## Tuning the mean nearest-neighbour distance of TaNbO5 (Pm) by biaxial strain in the (001) plane

At which biaxial strain in the (001) plane does the mean nearest-neighbour distance of TaNbO5 (Pm) come to 1.93 Å, within 0.01 Å? I used MACE-MPA-0 calculations in MACE to find out. Only the settings -1.5, -0.75, +0.75 and +1.5 % are open to calculation here.

My first run was at +0.75 %, and the result is 1.96 Å. So far the value is too high. Since stretching a crystal usually moves its atoms apart, I moved to -1.5 %, which gives 1.93 Å. With this result the search is finished, after two runs in total.